This section describes a search among 12 films that contain nickel for a density of states near the Fermi level of 0.337 states/eV per atom, allowing 0.050 states/eV per atom. Candidates are calculated one at a time with PBEsol in Quantum ESPRESSO 7.5. We begin from the mean nearest-neighbour distance of the candidates, taken from earlier calculations and given in the table that follows.

| candidate | crystal structure | film | mean nearest-neighbour distance (Å) |
|---|---|---|---|
| ZrNi(110) | Cmcm | 9.3 Å | 2.559 |
| Mn2NiO3(10-10) | P-3m1 | 5.3 Å | 1.931 |
| Al2Ni9Ge(0001) | P-3m1 | 6.1 Å | 2.451 |
| NiW3(111) | Cu3Au type | 6.7 Å | 2.675 |
| NiCu2Pt(010) | C2/m | 3.9 Å | 2.461 |
| NiAu(001) | C2/m | 17.1 Å | 2.526 |
| NiAs2(100) | Pnnm | 11.8 Å | 2.295 |
| Co2NiSi6(100) | I4/mmm | 7.5 Å | 2.292 |
| CoNiSi4(100) | C2/m | 18.5 Å | 2.282 |
| NiPt(110) | P4/mmm | 9.5 Å | 2.564 |
| LaNi2Si(11-20) | R-3m | 4.0 Å | 2.406 |
| KNi2Se2(101) | I4/mmm | 7.4 Å | 2.484 |

We know from earlier results that, within films that contain nickel, a larger mean nearest-neighbour distance usually comes with a higher density of states near the Fermi level, and we let this guide the choice.

The first candidate is NiW3(111). Its density of states near the Fermi level is 1.206 states/eV per atom.

This is too high, so the next candidate should have a smaller mean nearest-neighbour distance. We take NiAs2(100), with a mean nearest-neighbour distance of 2.295 Å, and obtain 0.332 states/eV per atom.

The result agrees with the target within the tolerance, so the search ends with this crystal.